The question is at which biaxial strain in the (0001) plane the density of ScAuSi (P-6m2) reaches 8.48 g/cm³, within 0.01 g/cm³. I answered it with PET-MAD-S 1.6 calculations in UPET. Runs are possible only at -1.5, -1, -0.5 and 0 %.

Starting at -1 % gives 8.52 g/cm³.

The value so far is too high. Since stretching a crystal usually lowers its density, the next run was 0 %, which gave 8.43 g/cm³.

Drawing a straight line through the last two results puts the target near -0.56 %. I ran the nearest setting, -0.5 %, and got 8.48 g/cm³.

The result is within the tolerance. The search is finished after three runs.